The search looks among 13 crystals of the Cu3Au type for one with a transverse speed of sound of 1.32 km/s, to within 0.08 km/s. Candidates are calculated one after the other with PET-OMat-S in UPET. The following values of volume per atom come from earlier calculations on the candidates.

| candidate | volume per atom (Å³) |
|---|---|
| Mg3Hg | 21.386 |
| Co3Ru | 11.524 |
| LaPd3 | 18.922 |
| Cu3Au | 13.382 |
| TiCo3 | 11.410 |
| CoPt3 | 14.629 |
| LaPb3 | 30.924 |
| GdTl3 | 27.925 |
| Cu3Pt | 12.838 |
| TaPd3 | 15.693 |
| AgRh3 | 14.872 |
| Co3Ni | 10.824 |
| Al3Co | 13.582 |

For crystals of the Cu3Au type, earlier results suggest that the transverse speed of sound is mostly lower where the volume per atom is larger. The choice of candidates follows this trend. The calculation for Cu3Pt, the first candidate, gives 2.24 km/s. To bring the value down, a crystal with a larger volume per atom is chosen: LaPd3, at 18.922 Å³. It gives 2.12 km/s. The result is above the target. The next candidate, GdTl3, has a larger volume per atom of 27.925 Å³ and gives 1.38 km/s. GdTl3 meets the target with 1.38 km/s. The search took three runs.